Task: among 8 crystals of space group Cmmm, find one with a density of 11.5 g/cm³, within 0.4 g/cm³. The density is calculated one candidate at a time with PBE in SIESTA. Each candidate comes with a known mean atomic mass, as follows:

| candidate | mean atomic mass (u) |
|---|---|
| HfSnSe4 | 102.2 |
| Li2YTe2F | 62.8 |
| TaVO4 | 49.3 |
| VW3 | 150.6 |
| TaW4Mo3 | 150.5 |
| Rb2YTe2F | 89.0 |
| NbV3O8 | 31.1 |
| WSO | 77.3 |

Among crystals of space group Cmmm, those with a higher mean atomic mass mostly have a higher density, according to earlier results. The choice follows that.

The first candidate is Rb2YTe2F. Its density comes out as 4.3 g/cm³. The last result is below the target, so the search moves to a higher mean atomic mass. VW3, with 150.6 u, gives 16.1 g/cm³. To bring the value down, the next candidate has a lower mean atomic mass: HfSnSe4 (102.2 u). It returns 6.1 g/cm³. Too low. A crystal with a higher mean atomic mass comes next: TaW4Mo3, at 150.5 u. It gives 15.3 g/cm³. The search ends without a match. Judging by the results so far and the rule behind the search, the wanted crystal should have a mean atomic mass between 102.2 u and 150.5 u. None of the untried candidates falls in that range. The closest result was that of TaW4Mo3, at 15.3 g/cm³.